At what biaxial strain in the (001) plane does the c-axis product of resistivity and mean free path of TiAg (P4/nmm) come to 29.75 ×10⁻¹⁶ Ω m² within 1.00 ×10⁻¹⁶ Ω m²? I determined this with r2SCAN calculations in the unnamed plane-wave code. The available runs cover -1.5, 0, +1.5 and +3 % and nothing in between.

At 0 % the result is 20.57 ×10⁻¹⁶ Ω m². The value is too low. With a single run I cannot tell the direction, so I make a second run at -1.5 %, which gives 17.23 ×10⁻¹⁶ Ω m². By a linear estimate from the last two runs, the target lies near +4.1 %. I run the closest available setting, +3 %, and get 41.46 ×10⁻¹⁶ Ω m². Drawing a straight line through the last two results puts the target at about +0.8 %. At +1.5 %, the nearest setting I can use, the result is 30.31 ×10⁻¹⁶ Ω m². This result meets the target within the tolerance, and four runs were enough.